## Search among films that contain zinc for a target ionisation energy

Among 11 films that contain zinc, a crystal with an ionisation energy of 6.17 eV, within 0.07 eV, is sought. Each ionisation energy comes from a PBE0@PBE calculation in GPAW 26.7.0, done one candidate after another. Structures used here come from an earlier relaxation with PBE.

Earlier calculations give the band gap for each candidate, as listed below.

\begin{tabular}{lrrr}
\hline
candidate & crystal structure & film & band gap (eV) \\
\hline
Zn3TeSe2(10-10) & – & 10 Å, Te at the surface & 2.647 \\
Zn2SeS(010) & Pmc2\_1 & 20.5 Å & 3.323 \\
Zn2TeSe(11-20) & R3m & 6.3 Å & 3.281 \\
ZnTe(10-10) & wurtzite & 7.5 Å & 3.256 \\
MgZn3Se2S2(11-20) & P3m1 & 10.0 Å & 3.878 \\
ZnCdTe2(11-20) & R3m & 4.5 Å & 3.552 \\
ZnSnO3(10-11) & R-3 & 8.9 Å & 3.484 \\
ZnS(10-10) & wurtzite & 16.7 Å & 4.029 \\
ZnBe3O4(010) & Amm2 & 6.8 Å & 2.848 \\
MgZnO2(11-20) & P3m1 & 6.6 Å & 4.679 \\
ZnO(10-10) & wurtzite & 11.4 Å & 3.215 \\
\hline
\end{tabular}

Guiding the choice here is a trend from earlier results for films that contain zinc, in which a larger band gap mostly comes with a higher ionisation energy. First, MgZn3Se2S2(11-20) is calculated, giving 6.96 eV. Zn2TeSe(11-20) follows, as its band gap of 3.281 eV is smaller and the last result was too high. The result is 6.42 eV. A straight line through the last two results puts the target at a band gap of about 3.005 eV. Of those left, ZnBe3O4(010) comes nearest (2.848 eV), and it gives 6.12 eV. With the target of 6.17 eV met within the tolerance, this crystal is the one that was looked for.